Target: a density of 6.30 g/cm³ for Cd2SeS (C2/m), within 0.01 g/cm³. To get there, the biaxial strain in the (100) plane is changed and each run is calculated in UPET 0.3.1 with PET-OMat-S. The available settings are -1.5, -0.75, 0, +0.75 and +1.5 %, and no others can be run.

Run 1, at 0 %, yields 6.24 g/cm³.

Stretching a crystal usually lowers its density. With the value too low, that points to −0.75 % as the next setting. Result: 6.30 g/cm³.

Result accepted: −0.75 % gives 6.30 g/cm³, close enough to 6.30 g/cm³, after two runs.